Finding the strain along [111] under uniaxial stress at which CdAg (CsCl type) attains a target transverse strain

This section determines the strain along [111] under uniaxial stress at which CdAg (CsCl type) has a transverse strain of -0.35 %, to within 0.07 %, using r2SCAN calculations in the unnamed code. I could run the calculations only at the following settings: -2.4, -1.2, +1.2 and +2.4 %.

I began at +2.4 %, which gave -0.75 %. The last result was too low, and because a crystal that is stretched in one direction usually shrinks across it, the following run used +1.2 %. It returned -0.37 %. This meets the target: at +1.2 %, the value is -0.37 %. The search took two runs.